This search covers 10 crystals that contain calcium. The target band gap is 2.8 eV, within 0.1 eV. Candidates are calculated one after the other with r2SCAN in VASP. The crystal structures were relaxed beforehand with PBEsol, a different method.

Each candidate's mean atomic mass is already available:

```
candidate	mean atomic mass (u)
CaTi2Pb2 (P4/nmm)	110
Ca2Si (P6_3/mmc)	36
CaTiSiO5 (C2/c)	25
CaZrAl2O6 (P4/mmm)	28
CaMgCr4O8 (F-43m)	29
CaTiO3 (Pnma)	27
Ca2CoCl2O2 (I4/mmm)	35
Ca2CuCl2O2 (I4/mmm)	35
CaSi2 (I4_1/amd)	32
Ca2ZrTiO6 (Fm-3m)	32
```

Earlier results for crystals that contain calcium show a trend. Those with a higher mean atomic mass mostly have a smaller band gap. This guides the choice of candidates. CaTi2Pb2 is calculated first. The band gap is 0.0 eV. Below the target. Next candidate: Ca2Si, with a lower mean atomic mass of 36 u. Result: 0.0 eV. The result is too low. Next is a crystal with a lower mean atomic mass: CaTiO3, with 27 u. It gives 2.9 eV. This crystal meets the target. The search is complete.